### Lattice parameter a of ScRh (CsCl type) as a function of share of Rh replaced by Ag

We determine, with LDA calculations in Quantum ESPRESSO, the share of Rh replaced by Ag that brings the lattice parameter a of ScRh (CsCl type) to 3.332 Å within 0.009 Å. Calculations are available only at 0, 25, 50, 75 and 100 %.

At 50 %, the first run yields 3.242 Å. Being below the target, this result alone does not show which way to move. A run at 100 % gives 3.337 Å. The target value 3.332 Å is reached within the tolerance, which ends the search. Interpolation between the runs places exactly 3.332 Å at about 97.4 %.